Using GPAW 26.7.0 with r2SCAN, a series of runs is made to locate the biaxial strain in the (001) plane at which the density of VC (rock salt) matches 5.820 g/cm³ to within 0.020 g/cm³. Runs may be carried out at -2, -1, 0, +1 and +2 %, and at no other settings.

At -2 %, the starting point, the result is 6.017 g/cm³. The value so far is too high. Since stretching a crystal usually lowers its density, the next setting lies on the side this indicates, and -1 % gives 5.923 g/cm³. On a linear estimate from the two most recent runs, the target lies near +0.1 %. A run at 0 %, the nearest available setting, gives 5.831 g/cm³. This falls within tolerance, so the search is complete after three runs.

The table below gives each of the runs described above, in the order in which they were completed.

```
strain (%)  density (g/cm³)
-2                    6.017
-1                    5.923
0                     5.831
```